The task is to find the biaxial strain in the (010) plane at which SnPb2Te2Se (Imm2) has a minimum direct gap of 0.30 eV. A deviation of 0.01 eV is allowed. Each run uses r2SCAN in GPAW 26.7.0. Settings in between cannot be run. The allowed settings are -1.6, -0.8, 0, +0.8 and +1.6 %.

At +1.6 %, the first run gives 0.51 eV. The first run was made at an extreme setting. Its result was too high. That leaves only the settings on one side. The next choice is +0.8 %, which gives 0.47 eV.

The last change helped, but not enough. We go on to 0 %, which gives 0.42 eV. The last two runs give a linear estimate of about -1.92 %. The nearest available setting is -1.6 %. There we get 0.30 eV. The tolerance is met. The search took four runs in total.